Among 10 bismuth-doped crystals, one is sought whose substitution energy equals 4.14 eV to within 0.30 eV. Candidates are calculated in turn with SevenNet-l3i5, using SevenNet. Listed below is the change in volume per atom of each candidate, as found in earlier calculations.

```
candidate,crystal structure,defect,change in volume (%)
ZnCu2SiSe4,I-4,"Bi-doped, cell of 32 atoms",3.62
Ge,Pm-3m,"Bi-doped, cell of 32 atoms",3.37
Si9Ge,R3m,"Bi-doped, cell of 40 atoms",1.76
HfTi2NbN4,P3m1,"Bi-doped, cell of 32 atoms",4.33
CuAgHgSiSe4,I-4,"Bi-doped, cell of 32 atoms",1.40
MgO,rock salt,"Bi-doped, cell of 32 atoms",8.22
ZnCd2HgTe4,P3m1,"Bi-doped, cell of 32 atoms",0.42
NbC,rock salt,"Bi-doped, cell of 32 atoms",2.14
TiMoN2,P-6,"Bi-doped, cell of 36 atoms",4.39
Nb3Sn,Pm-3n,"Bi-doped, cell of 32 atoms",0.39
```

Earlier results for bismuth-doped crystals show that those with a larger change in volume per atom mostly have a higher substitution energy. This guides the choice of candidates.

The first candidate is Bi-doped MgO, for which the substitution energy comes out as 8.29 eV. A smaller change in volume per atom is called for, as the last value was too high. For Bi-doped TiMoN2, with a change in volume per atom of 4.39 %, the calculation gives 4.30 eV. This crystal therefore meets the requirement, and the search ends.